# Which of the crystals of space group R-3 has the required longitudinal speed of sound

Which of 10 crystals of space group R-3 has a longitudinal speed of sound of 6.2 km/s, within 0.1 km/s? To answer this, we calculate the longitudinal speed of sound of one candidate after another with SevenNet-l3i5 in SevenNet. We have at our disposal the mean atomic mass of each candidate, listed in the table below.

| candidate | mean atomic mass (u) |
|---|---|
| La2HfPbO6 | 75.95 |
| HfMnO3 | 56.29 |
| Al3GaS6 | 34.30 |
| Zr3Hf3AlPb | 130.42 |
| Ba6Na2BiSbO12 | 63.30 |
| Al3GaSe6 | 62.45 |
| Lu2CdSiO6 | 58.64 |
| Al3GaO6 | 24.67 |
| La2YAlO6 | 48.97 |
| Lu3AlO6 | 64.79 |

Among crystals of space group R-3, a higher mean atomic mass has mostly gone together with a lower longitudinal speed of sound in earlier results. We use this tendency to choose among the candidates.

We begin with Zr3Hf3AlPb, for which the calculation gives 3.6 km/s.

This is too low, so a crystal with a lower mean atomic mass is taken next: La2HfPbO6, with a mean atomic mass of 75.95 u. It gives 4.4 km/s.

Since the value is too low, the next candidate should have a lower mean atomic mass. We choose Al3GaS6 (34.30 u), which gives 6.1 km/s.

This crystal is therefore the one sought, and the search ends here.